The question was which of these 12 crystals of space group P6_3/mcm reaches a formation energy of −0.757 eV/atom, give or take 0.020 eV/atom. I worked through them one by one with PBEsol in GPAW 26.7.0.

The table below lists the volume per atom of each candidate, which I took from earlier calculations.

| candidate | volume per atom (Å³) |
|---|---|
| Nb3W2Si3 | 15.26 |
| Hf3Ti2Si3 | 16.67 |
| Sc5Sn3 | 22.61 |
| Ta5Ge3 | 16.44 |
| Y5Ge3 | 24.29 |
| Y5Si3 | 23.83 |
| Hf5GaSn3 | 20.23 |
| Zr5ZnPb3 | 21.29 |
| Y5Pb3 | 28.28 |
| W5Ge3 | 15.13 |
| Y5Bi3 | 27.93 |
| Y5Sn3 | 27.46 |

From what we already know about crystals of space group P6_3/mcm, a lower formation energy usually comes with a larger volume per atom. That guided the next pick.

The first candidate was Y5Sn3. Its formation energy is −0.838 eV/atom.

That was too low. I tried Y5Ge3 next, with a volume per atom of 24.29 Å³, which is smaller, and found −0.886 eV/atom.

Y5Ge3 went the wrong way, contrary to what I expected from its volume per atom. So volume per atom is only part of the picture, and I continued. As the last result was too low, the search moved to a smaller volume per atom and took Sc5Sn3 (22.61 Å³), giving −0.760 eV/atom.

That makes this the crystal I was after, matching −0.757 eV/atom closely enough.